Search of films that contain indium for a target ionisation energy

Candidates: 11 films that contain indium. The ionisation energy of each is calculated in turn with PBE in VASP until one reaches 4.991 eV within 0.030 eV. Band gap for each candidate, from earlier calculations:

```
candidate          crystal structure    film  band gap (eV)
AlGaInP3(11-20)                 P3m1   6.0 Å          0.663
GaInAs2(100)                      C2  14.8 Å          0.541
AlIn2SbAs2(11-20)               P3m1   4.4 Å          1.517
Al2InN3(11-20)                  P3m1   4.9 Å          0.746
GaInP2(11-20)                    R3m   4.1 Å          1.909
Al2GaInN4(100)                   I-4   9.2 Å          0.473
InAuAsCl(100)                 Pmn2_1   4.1 Å          1.070
AlInAsP(11-20)                   R3m   4.1 Å          1.950
Ga2In3As2P3(100)                Imm2   6.2 Å          0.369
Al2Ga2InAs5(010)                  Cm   6.2 Å          0.414
ZnAlInS4(11-20)                  R3m   9.9 Å          1.311
```

For films that contain indium, earlier results show that those with a larger band gap mostly have a higher ionisation energy. The next candidate is chosen on this basis.

First run: GaInP2(11-20), giving 5.527 eV.

The last value is too high. Moving to a smaller band gap, the next candidate is InAuAsCl(100), with 1.070 eV. It gives 5.658 eV.

The result for InAuAsCl(100) moved away from the target, contrary to the rule of thumb. The band gap is therefore not the only factor. The search continues. To bring the value down, a crystal with a smaller band gap is taken: Ga2In3As2P3(100), at 0.369 eV. Its result is 5.002 eV.

This crystal satisfies the requirement, so no further candidates are checked. Total: three runs.